Screening crystals that contain cadmium for a target band gap

We look among 12 crystals that contain cadmium for one with a band gap of 0.59 eV, within 0.06 eV. Each candidate is calculated separately with WC in ABINIT. The crystal structures had been relaxed with r2SCAN before these calculations. The table lists the mean atomic mass of the candidates, which is known in advance.

\begin{tabular}{lr}
\hline
candidate & mean atomic mass (u) \\
\hline
Cs2Cd2I5Br (I4/mmm) & 121 \\
CsCd4P3 (P4/mmm) & 84 \\
YCdAu2 (Heusler) & 149 \\
BeCdSeS (Pmm2) & 58 \\
ZnCdSi2O6 (R3) & 33 \\
CsCdCl3 (cubic perovskite) & 70 \\
CsCdI3 (cubic perovskite) & 125 \\
MgCdSeS (Pmm2) & 62 \\
AlTlCdTe4 (I-4) & 122 \\
Cd5TeSe2S2 (I-4m2) & 91 \\
ZnCdSeS (Pmm2) & 72 \\
CdHgTeS (P3m1) & 118 \\
\hline
\end{tabular}

Previous results for crystals that contain cadmium indicate that the band gap is mostly smaller when the mean atomic mass is higher. That helps us choose among the candidates. The first calculation, for CsCdI3, gives 0.00 eV. As the value falls short of the target, the next candidate is chosen with a lower mean atomic mass. This is Cd5TeSe2S2 (91 u), which yields 0.33 eV. A linear estimate from the last two points suggests a mean atomic mass near 64 u. The closest remaining candidate is MgCdSeS, at 62 u, which gives 1.49 eV. The linear estimate through the last two points is a mean atomic mass of about 84 u. We calculate CsCd4P3, whose mean atomic mass of 84 u is closest, and get 0.41 eV. Fitting a straight line to the last two results points to a mean atomic mass of about 80 u. The nearest candidate left is ZnCdSeS with 72 u, and we find 0.80 eV. At this point the search has to stop. We were aiming for 0.59 eV, and the rule we followed, together with what the calculations gave, narrows the mean atomic mass to between 72 u and 84 u. No untried candidate sits in that interval. Of all five runs, the one for CsCd4P3 came nearest, at 0.41 eV.